### The strain along [100] under uniaxial stress that gives InBi (Immm) a chosen Fermi velocity

For InBi (Immm), the aim is to locate the strain along [100] under uniaxial stress at which the Fermi velocity equals 11.60 ×10⁵ m/s within 0.01 ×10⁵ m/s. The runs below were done with PBEsol in GPAW. Calculations for this entry are available only at -1, -0.5, 0, +0.5 and +1 %.

The first run, at 0 %, gives 11.55 ×10⁵ m/s.

The value is too low so far, and with a single data point the direction is not yet known. The second run, at -0.5 %, comes out at 11.60 ×10⁵ m/s. With this the result falls inside the tolerance, so no further runs are needed.